It was to be determined at which biaxial strain in the (0001) plane the volume per atom of WSeS (P3m1) comes to 18.53 Å³ within 0.04 Å³. Calculations were performed with GPAW 26.7.0 at the PBE+D3(BJ) level. Only the settings 0, +0.8, +1.6 and +2.4 % can be used for the runs.

At +2.4 %, a value of 19.29 Å³ was obtained in the first run.

A value that is too high has been obtained up to this point. Since stretching a crystal usually gives it more volume, the setting +0.8 % is selected next, and the result is 18.80 Å³.

A linear estimate from the two most recent runs gives about -0.08 %. Since 0 % is the nearest available setting, it was used. The result was 18.55 Å³.

The target of 18.53 Å³ is thus met within the tolerance, and the search is ended after three runs.